# Selecting from crystals of three elements by Debye temperature

We search 9 crystals of three elements for a Debye temperature of 500.14 K, within 10.00 K, with one SevenNet-l3i5 calculation in SevenNet per candidate.

Each candidate's mean atomic mass, already known, is listed in the table.

| candidate | mean atomic mass (u) |
|---|---|
| Zr2HfN3 (Immm) | 67 |
| Ta2IrW (Heusler) | 184 |
| V6NiSi (Pm-3) | 49 |
| Sr2SiO4 (I4/mmm) | 38 |
| Ga2Co3Sn2 (Cm) | 79 |
| HfTi3N4 (Pm-3m) | 47 |
| CdPbP2 (P-4m2) | 95 |
| ZrHfN2 (C2) | 74 |
| CuPtSb (half-Heusler) | 127 |

Earlier results for crystals of three elements show that those with a higher mean atomic mass mostly have a lower Debye temperature, which guides the choice. Ga2Co3Sn2 comes first and gives 289.85 K. Being too low, the result calls for a lower mean atomic mass. HfTi3N4, with 47 u, gives 643.09 K. A straight line through the last two points gives a mean atomic mass of about 60 u. We take Zr2HfN3, whose mean atomic mass of 67 u is nearest among those left, and obtain 527.85 K. A linear estimate from the last two results places the target at a mean atomic mass of about 72 u. The closest remaining candidate is ZrHfN2, at 74 u, which gives 499.96 K. This crystal matches the target of 500.14 K within tolerance and is the one sought, found after four runs.